Using rev-vdW-DF2 in VASP, we search for the biaxial strain in its plane at which the minimum direct gap of Ge2TeSe (single layer) equals 0.79 eV within 0.02 eV. Runs are possible only at 0, +1.5, +3 and +6 %.

Starting at +6 % gives 1.01 eV.

Result of the first run: too high, at the end of the range of settings. The search therefore continues on the one remaining side, with +3 %, which gives 0.86 eV.

The last two runs, joined by a straight line, point to about +1.6 %. The nearest setting available is +1.5 %, which gives 0.78 eV.

This is close enough to the target, and the search ends after three runs.

Summary of all runs so far, in the order they were made:

```
strain (%),minimum direct gap (eV)
6,1.01
3,0.86
1.5,0.78
```